Calculations with PBE in GPAW were used to find the biaxial strain in its plane at which BiSbSe3 (single layer) attains a film height of 6.93 Å, within 0.01 Å. Calculations can be performed only at the following settings: 0, +1, +2 and +3 %.

The first run, at 0 %, gave 7.00 Å.

With the first run placed at the end of the range and its value found to be too high, the settings on one side were excluded. The calculation at +2 % followed and gave 6.85 Å.

A straight line through the last two runs reaches the target at about +0.9 %. The nearest available setting, +1 %, gave 6.93 Å.

This lies within the tolerance, and the search was ended after three runs.